Which of the crystals of four elements has the wanted band gap?

Which of these 11 crystals of four elements has a band gap of 1.351 eV, within 0.050 eV? To answer that, the candidates were calculated one at a time with r2SCAN+rVV10 in the unnamed plane-wave code. Here is the formation energy of each candidate, taken from earlier calculations:

```
candidate    structure  formation energy (eV/atom)
WMoSeS3             Pm                      −0.946
GaInSbP             Cm                      −0.210
SrLaFe2O5       P4/mmm                      −2.543
HfGe2SnO6       P4/mmm                      −1.712
Ni6Cu2PdSn3      P-3m1                      −0.150
MgZn5Te3Se3       P3m1                      −0.706
K2SnPbCl6       P4/mmm                      −1.610
AgPbBrO         P4/nmm                      −0.858
Pt2TeSe2S         P3m1                      −0.408
LaLuTa2S8           Cm                      −1.552
AlGa3PN3            Cm                      −0.628
```

For crystals of four elements, earlier results suggest a trend: the formation energy and the band gap tend to move in opposite directions, so those with a higher formation energy mostly have a smaller band gap. This guides which one to pick.

I started with AlGa3PN3, which gives 0.397 eV.

This is less than the target, which points toward a lower formation energy. HfGe2SnO6, with −1.712 eV/atom, gives 1.756 eV.

A straight line through the last two results puts the target at a formation energy of about −1.389 eV/atom. Of the crystals left, LaLuTa2S8 comes nearest (−1.552 eV/atom), and it gives 0.518 eV.

Drawing a straight line through the last two points, the target should lie near a formation energy of −1.660 eV/atom. The closest remaining candidate is K2SnPbCl6 at −1.610 eV/atom, which gives 1.352 eV.

That is close enough to 1.351 eV, so the search stops with this crystal.